ZrO2 (Pca2_1): setting the volume per atom by means of strain along [001] under uniaxial stress

This section describes a search for the strain along [001] under uniaxial stress that brings the volume per atom of ZrO2 (Pca2_1) to 11.230 Å³, within 0.010 Å³. All runs use r2SCAN+rVV10 in VASP. Calculations are available only at the following settings: -1.6, -0.8, 0, +0.8 and +1.6 %.

An initial calculation at -0.8 % yields 11.280 Å³. With the value too high, the relation that stretching a crystal usually gives it more volume determines the side on which to continue. The run at -1.6 % returns 11.224 Å³. This is sufficiently close to 11.230 Å³, and the search concludes at this point.